I am searching for the pressure that brings the volume per atom of TiCo2Mo2Si3 (Cmcm) to 13.18 Å³, within 0.02 Å³. Each run is a PBE calculation in GPAW 26.7.0. I can only run the calculations at 0, 2, 4 and 6 GPa.

At 0 GPa the result is 13.29 Å³. Result is too high. From physics, pressure lowers the volume per atom. Next I ran 4 GPa, and it gave 13.05 Å³. The last two runs, joined by a straight line, point to about 1.8 GPa. The closest I can take is 2 GPa, which gives 13.17 Å³. Close enough to 13.18 Å³. Search done.